### Identifying a crystal with a prescribed minimum direct gap among crystals that contain selenium

To find a crystal among 12 crystals that contain selenium whose minimum direct gap equals 2.453 eV within 0.100 eV, we calculated the minimum direct gap candidate by candidate using LDA in PySCF. The crystal structures used in these calculations had been relaxed beforehand with PBEsol.

The mean atomic mass of each candidate is already known and is listed in the following table.

```
candidate,structure,mean atomic mass (u)
Zn2TeSe,P-4m2,84
Sr2SeS,P4/mmm,72
CaSe,rock salt,60
Li2Se,antifluorite,31
ZrSe2,P4_2/nmc,83
MgSe,NiAs type,52
Mg2SeS,P3m1,40
Zn2SeS,R3m,60
Cd8Se3S5,P3m1,81
TaCu3Se4,P-43m,86
Cd2SeS,P3m1,84
Rb2Se,antifluorite,83
```

Earlier results for crystals that contain selenium show that those with a higher mean atomic mass mostly have a smaller minimum direct gap, and this trend guided the choice among the candidates. We began with Cd8Se3S5, for which the calculation yields 0.430 eV. This is below the target, so we turned to a crystal with a lower mean atomic mass, namely Mg2SeS (40 u), which gives 2.448 eV. With agreement within the tolerance, this crystal is the one sought, found after two runs.